**Finding the pressure that gives Fe7Co4Ni3 (P4/mmm) a target maximum atomic spin moment**

We want the maximum atomic spin moment of Fe7Co4Ni3 (P4/mmm) to come to 2.625 μB, give or take 0.005 μB, and we look for the pressure that does this. Each run is a PBEsol calculation in the unnamed code. Our choice is restricted to 0, 4, 8 and 16 GPa, because these are the only settings at which a run can be done.

The first run, at 4 GPa, gives 2.694 μB. We are above the target and need a second point to find the direction. At 8 GPa the result is 2.668 μB. A straight line through the last two runs reaches the target at about 14.6 GPa. The nearest setting available is 16 GPa, and it gives 2.622 μB. This is close enough to 2.625 μB, so the search is complete after three runs.

The following table summarises the runs discussed so far, from first to last.

```json
[
  {"pressure (GPa)": 4, "max. spin moment of an atom (μB)": 2.694},
  {"pressure (GPa)": 8, "max. spin moment of an atom (μB)": 2.668},
  {"pressure (GPa)": 16, "max. spin moment of an atom (μB)": 2.622}
]
```